### Finding the biaxial strain in the (001) plane that gives GaAl3N4 (Pm) a chosen volume per atom

The aim is to find the biaxial strain in the (001) plane at which GaAl3N4 (Pm) has a volume per atom of 10.966 Å³, within 0.020 Å³. The runs were made with PBEsol in ABINIT. For this question the available settings are 0, +0.75, +1.5 and +2.25 %. No other values can be computed.

The search starts at 0 %, with a result of 10.747 Å³. It is known that stretching a crystal usually gives it more volume. As the value obtained so far is too low, the search moves to +1.5 %, and the result there is 10.970 Å³. This is within the tolerance of the target, so the search ends after two runs.